To find the number of layers that gives WTe2 (P6_3/mmc) an ionisation energy of 4.70 eV within 0.01 eV, I ran a series of HSE06@PBE calculations with GPAW. Before these calculations, I relaxed the crystal structures with r2SCAN+rVV10. Only a fixed set of settings could be run, namely 1, 2, 3 and 4 layers.

The first run, at 4 layers, gave 4.67 eV. At the extreme setting used first, the result came out too low. This left settings on one side only, and the following run, at 2 layers, gave 4.70 eV. This is within the tolerance, so the search ended there after two runs.